## Finding the biaxial strain in the (001) plane that gives Sr2TiSnO6 (Fm-3m) a target in-plane stress

Runs with rigid-ion Morse in LAMMPS 22 Jul 2025 are to find the biaxial strain in the (001) plane at which the in-plane stress of Sr2TiSnO6 (Fm-3m) is -6.52 GPa, within 0.60 GPa. Settings other than -2, -1, +1 and +2 % cannot be run.

Beginning at +1 %: 2.69 GPa. Value too high. Because more stretching needs more tensile stress, the search moves to -2 %. Result: -6.32 GPa. This is within tolerance, and the search ends after two runs.